For AlCuO2 (R-3m), we search for the strain along [0001] under uniaxial stress that gives a uniaxial stress of 11.176 GPa within 1.000 GPa, calculating each setting with LDA in SIESTA 5.4.2. Keep in mind that calculations are available only at -2, -1, +1 and +2 %, so the answer has to be one of these settings.

A first run at -2 % gives -12.194 GPa. So far the result is too low. Recall that more stretching needs more tensile stress. Following that, we try -1 % next and obtain -5.947 GPa. The linear estimate through the last two runs is about +1.7 %. At +2 %, the nearest setting available, the result is 11.124 GPa. That is within the tolerance, which ends the search after three runs.